In this example, runs with LDA in CP2K are made at different settings of biaxial strain in the (0001) plane until the band gap of GaS (P6_3/mmc) lies within 0.01 eV of 1.53 eV. The admissible settings are -2.25, -1.5, -0.75 and 0 %, and no values between them are computed.

At -0.75 %, the starting point, the result is 1.45 eV.

With the value below the target and no trend yet known, the next run is at -1.5 %. It yields 1.53 eV. The target is reached within the tolerance after two runs, and the search ends here.